The question here is at which biaxial strain in the (0001) plane the band gap of BaSr3F8 (R-3m) comes within 0.006 eV of 6.652 eV. I answered it with PBEsol calculations in VASP. Only the settings -1, -0.5, 0, +0.5 and +1 % are open to calculation here.

A first calculation at 0 % gives 6.706 eV. This is above the target. To learn which way to go, I made a second run at +1 % and obtained 6.648 eV. With this result the search is finished, after two runs in total.